Question: which biaxial strain in the (010) plane gives Si5GeN8 (Pm) a volume per atom of 11.216 Å³, to within 0.040 Å³? Runs with GPAW at the PBEsol level settle it. The calculations are limited to -1.2, 0, +1.2 and +2.4 %.

The run at 0 % comes first and gives 10.878 Å³. +1.2 % is run next, because the value is too low and stretching a crystal usually gives it more volume. It gives 11.084 Å³. A linear estimate from the last two runs puts the target at about +2.0 %, so we run the closest setting, +2.4 %, and get 11.298 Å³. No available setting reaches 11.216 Å³ within tolerance. It lies between the results for the neighbours +1.2 % and +2.4 %, of which +2.4 % is closer, with 11.298 Å³. A straight line between them gives about +1.9 %.